**Target maximum zone-centre phonon frequency without LO shift of WO3 (ReO3 type): determination of the strain along [110] under uniaxial stress**

Target: a maximum zone-centre phonon frequency without LO shift of 603.4 cm⁻¹ for WO3 (ReO3 type), within 1.0 cm⁻¹, set by strain along [110] under uniaxial stress. Runs use PET-OMAD-S in UPET 0.3.1. Calculations are available only at -1.5, -1, -0.5 and 0 %.

The first run, at 0 %, gives 581.7 cm⁻¹. The first run sat at one end of the settings and fell short of the target. Only one side is left to search, so −0.5 % comes next, with 589.8 cm⁻¹. A linear estimate from the last two runs puts the target near −1.34 %. The closest setting available is −1.5 %, which gives 603.7 cm⁻¹. The target 603.4 cm⁻¹ is met within the tolerance, which ends the search after three runs.